**Selection of crystals of three elements by isotopically pure lattice thermal conductivity at 300 K**

Which of 14 crystals of three elements has an isotopically pure lattice thermal conductivity at 300 K of 19.88 W/(m K), within 2.00 W/(m K)? The isotopically pure lattice thermal conductivity at 300 K is calculated for one candidate at a time with PET-OMat-S in UPET.

For each candidate, the transverse speed of sound from earlier calculations is as follows.

```
candidate     structure  transverse speed of sound (km/s)
HfPdGe     half-Heusler                               2.3
Al4As3P             R3m                               3.5
NaMgAs           P4/nmm                               2.6
NaInS2             R-3m                               2.6
HfNiSn     half-Heusler                               2.7
Al2SbP            P-4m2                               3.2
Ga3Sb2P            Imm2                               2.6
Sc2AlN3           P-3m1                               5.7
Ag2SnTe3         Cmc2_1                               1.4
Al6Sb5P            Pmm2                               2.8
B4P3N             P-43m                               7.6
Al2InAs3           P3m1                               2.8
GaIn2As3          I-4m2                               2.3
Al2CO              R-3m                               6.0
```

In earlier results for crystals of three elements, those with a higher transverse speed of sound mostly showed a higher isotopically pure lattice thermal conductivity at 300 K. Candidates are chosen with this in mind.

Calculation begins with Ag2SnTe3, whose isotopically pure lattice thermal conductivity at 300 K is 0.91 W/(m K).

Too low, so the search turns to a higher transverse speed of sound, choosing NaInS2 (2.6 km/s), which gives 2.06 W/(m K).

Since the value is too low, Al2SbP follows, with its higher transverse speed of sound of 3.2 km/s. The result is 34.18 W/(m K).

To lower the result, Al6Sb5P, with a lower transverse speed of sound of 2.8 km/s, is calculated next: 19.61 W/(m K).

The search ends here, as this crystal fulfils the requirement.